A crystal with a minimum direct gap of 2.859 eV, within 0.100 eV, was searched for among 16 crystals of three elements. To this end, the minimum direct gap was computed with CP2K 2026.2, using PBE+D3(BJ), for one candidate at a time.

The formation energy of each candidate, as known from earlier calculations, is listed in the following table.

| candidate | structure | formation energy (eV/atom) |
|---|---|---|
| SnPbI4 | P2/m | −0.9388 |
| GaAlN2 | R3m | −1.0093 |
| Mg2SnSe3 | Immm | −0.9369 |
| Sn5Se2S8 | P3m1 | −0.4530 |
| GaAlAs2 | R3m | −0.3619 |
| ZnPbTe2 | P-4m2 | −0.1820 |
| AlB4P5 | Cm | −0.3656 |
| Sn3Se2S4 | P3m1 | −0.4034 |
| BPS4 | I222 | −0.3936 |
| ZnCdTe2 | I-42d | −0.3782 |
| AuBiBr4 | Cmmm | −0.5893 |
| K2BaS2 | P-3m1 | −1.5943 |
| In2CdSe4 | I-42m | −0.5496 |
| Zn5CdSe6 | Amm2 | −0.3164 |
| ZnHgS2 | P6_3mc | −0.5312 |
| Mg4ZnO5 | I4/m | −2.4617 |

Earlier results for crystals of three elements show that those with a higher formation energy mostly have a smaller minimum direct gap. This trend was used to guide the choice of candidates. The first candidate was ZnHgS2, for which a minimum direct gap of 0.386 eV was obtained. As the value was too low, Mg4ZnO5 was taken next because of its lower formation energy of −2.4617 eV/atom. A value of 3.630 eV was obtained. The result lay above the target. Accordingly, a candidate with a higher formation energy was selected, namely GaAlN2 (−1.0093 eV/atom), which gave 2.652 eV. The result lay below the target. Accordingly, a candidate with a lower formation energy was selected, namely K2BaS2 (−1.5943 eV/atom), which gave 2.840 eV. Agreement within the tolerance was thereby obtained, and the search among the crystals was ended after four runs.